Our target is a Debye temperature of 651.9 K, with a tolerance of 10.0 K. The candidates are 10 crystals that contain zinc. We compute their Debye temperatures one by one with rigid-ion Morse in LAMMPS.

Earlier calculations give the volume per atom of each candidate. The table below lists these values.

```
candidate            volume per atom (Å³)
Mg3ZnSi2Sn2O12 (R3)                 10.28
SrZnSn2O6 (P4/mmm)                  13.17
ZnNi3O4 (R-3m)                       9.16
Mg3Zn2O5 (C2/m)                      9.34
CaZn5O6 (P31m)                      12.52
Mg3ZnO4 (Pm-3m)                      9.41
MgZnSiGeO6 (R3)                      9.49
MgZn5O6 (Cm)                        11.70
MgZnSn2O6 (Pmc2_1)                  11.02
Zn2SiSnO6 (P2_1/c)                   9.70
```

Earlier results for crystals that contain zinc show a trend. Those with a larger volume per atom mostly have a lower Debye temperature. We use this to guide the choice.

The search begins with Mg3Zn2O5, which gives 717.7 K. We are above the target. We therefore move to a larger volume per atom. The candidate Mg3ZnSi2Sn2O12 has 10.28 Å³ and gives 573.3 K. A straight line through the last two results puts the target at a volume per atom of about 9.77 Å³. Of the remaining crystals, Zn2SiSnO6 comes nearest, with 9.70 Å³. It gives 611.8 K. That value is too low. A smaller volume per atom should help, so we try Mg3ZnO4 (9.41 Å³). The result is 754.0 K. From the last two points, a straight line predicts a volume per atom of roughly 9.62 Å³. The nearest remaining crystal is MgZnSiGeO6, with 9.49 Å³. It yields 652.7 K. This lies within the tolerance. The search therefore stops at this crystal.